## Biaxial strain in the (001) plane as a control on the band gap of In2Ge2O7 (Fd-3m)

The aim here is to find the biaxial strain in the (001) plane at which In2Ge2O7 (Fd-3m) attains a band gap of 1.83 eV, to within 0.03 eV. The band gap is computed with r2SCAN in VASP. It should be kept in mind that the calculations were restricted to 0, +1.2, +2.4 and +3.6 %.

A first calculation at 0 % gives a value of 2.02 eV. Starting from an end setting, the search obtained a value above the target, so only settings on the opposite side remain under consideration. Of these, +2.4 % is taken next and gives 1.58 eV. A straight line through the last two runs reaches the target at about +1.0 %. The nearest available setting is +1.2 %, which gives 1.81 eV. This meets the target of 1.83 eV within the tolerance, which concludes the search after three runs.